**Screening crystals that contain silicon by band gap**

rSCAN calculations in GPAW 26.7.0, one candidate at a time, are used to find which of 13 crystals that contain silicon has a band gap of 1.28 eV to within 0.10 eV. The crystal structures had been relaxed with HSE06 before these calculations. Already available for all candidates is the mean atomic mass:

```
candidate           mean atomic mass (u)
Zn2SiSnO6 (R3)                     37.35
CaSiAs2 (I-42d)                    54.50
ZnCu2SiTe4 (I-42m)                 91.37
GaInCdSiAs4 (I-4)                  78.09
Ga2CdSiAs4 (I-42m)                 72.45
In2CdSiAs4 (I-42m)                 83.73
HfZn2SiO6 (R3)                     43.33
MgSiAs2 (I-42d)                    50.56
Au2SiPbS4 (I222)                   94.68
SiO2 (P6_3/mmc)                    20.03
ZrHf2SiC4 (P3m1)                   65.54
SrSiAs2 (I-42d)                    66.39
SrAu2SiS4 (I222)                   79.74
```

For crystals that contain silicon, earlier results link mean atomic mass and band gap: where the mean atomic mass is higher, the band gap is mostly smaller. This sets the order of the search.

The first candidate is GaInCdSiAs4. Its band gap comes out as 0.69 eV. Too low. Ga2CdSiAs4, whose mean atomic mass is 72.45 u, is lower in mean atomic mass and gives 0.78 eV. A straight line through the last two results puts the target at a mean atomic mass of about 41.12 u. Nearest remaining: HfZn2SiO6 (43.33 u), which gives 4.17 eV. Drawing a straight line through the last two results gives about 68.16 u for the mean atomic mass. Of those left, SrSiAs2 (66.39 u) is nearest: 1.16 eV. A linear estimate puts the target at a mean atomic mass of about 65.47 u. ZrHf2SiC4 comes nearest with 65.54 u and yields 1.34 eV. ZrHf2SiC4 meets the target with 1.34 eV.